The volume per atom of La2CuAgSi2 (P-6m2) should come to 22.14 Å³, give or take 0.01 Å³. We vary the strain along [0001] under uniaxial stress and compute the volume per atom with PBE+D3 in CP2K 2026.2. Calculations exist for -0.8, 0, +0.8 and +1.6 % and for no other settings.

First run: 0 %, giving 22.23 Å³.

So far the result is too high. We know that stretching a crystal usually gives it more volume. This points to -0.8 %, which gives 22.14 Å³. The value is close enough. The search ends after two runs.